Adjusting the biaxial strain in the (100) plane to give HfWO5 (C2) a chosen band gap

The question here is at which biaxial strain in the (100) plane the band gap of HfWO5 (C2) reaches 4.19 eV, within 0.01 eV. Calculations with HSE06@PBE in GPAW answer it. For the crystal structures, a relaxation with another method, r2SCAN, was done first. One thing to be aware of is that the setting cannot be varied freely. Runs are possible at 0, +1.2, +2.4 and +3.6 % and at no other values.

At +2.4 %, the starting point, the result is 4.12 eV. The value is too low, but a single run cannot show which way the setting should change. A second run at +1.2 % gives 4.19 eV. That is within the tolerance, so the search stops here.